The aim is a density of 7.02 g/cm³ for SnO2 (rutile), within 0.01 g/cm³. The biaxial strain in the (100) plane required is searched for with PBEsol in VASP. No settings other than -3.6, -2.4, -1.2 and 0 % were considered in the runs.

Starting at 0 %, a value of 6.83 g/cm³ is obtained.

So far the value is too low. -1.2 % is tried next, since stretching a crystal usually lowers its density. It gives 6.89 g/cm³.

From the last two runs, a straight line suggests about -3.8 %. The closest setting available is -3.6 %, which yields 7.02 g/cm³.

With 7.02 g/cm³ at -3.6 %, the target is reached, and the search is completed after three runs.